We seek the strain along [010] under uniaxial stress for which the calculated volume per atom of Ti2CN (Pmmn) equals 9.94 Å³ within 0.01 Å³. All runs use r2SCAN in VASP 6.6.1. The admissible settings are -0.8, 0, +0.8 and +1.6 %, and no values between them are computed.

Starting at -0.8 %, the calculation gives 9.79 Å³.

The value so far is too low. Since stretching a crystal usually gives it more volume, the next setting is +0.8 %, which gives 9.88 Å³.

A linear estimate gives about +1.87 %. The next run uses the nearest available setting, +1.6 %, and yields 9.94 Å³.

This agrees with the target of 9.94 Å³ to within the tolerance, which ends the search after three runs.